Setting the lattice parameter a of Mg4Zn3O7 (R3m) by pressure

Target: a lattice parameter a of 3.023 Å for Mg4Zn3O7 (R3m), within 0.002 Å. Setting: pressure. Method: CHGNet 0.3.0 in the chgnet package. Runs can be done only at 0, 2, 4 and 8 GPa, and at no other settings.

We start at 0 GPa, which gives 3.034 Å. So far the result is too high, and pressure usually shortens the lattice parameters. That points to 4 GPa, and the run there gives 3.010 Å. A straight line through the last two runs reaches the target at about 1.8 GPa. The nearest available setting is 2 GPa, which gives 3.022 Å. That is within tolerance of the target, so the search stops here after three runs.

For reference, the runs described so far are collected below in the order in which they were made.

\begin{tabular}{lr}
\hline
pressure (GPa) & a (Å) \\
\hline
0 & 3.034 \\
4 & 3.010 \\
2 & 3.022 \\
\hline
\end{tabular}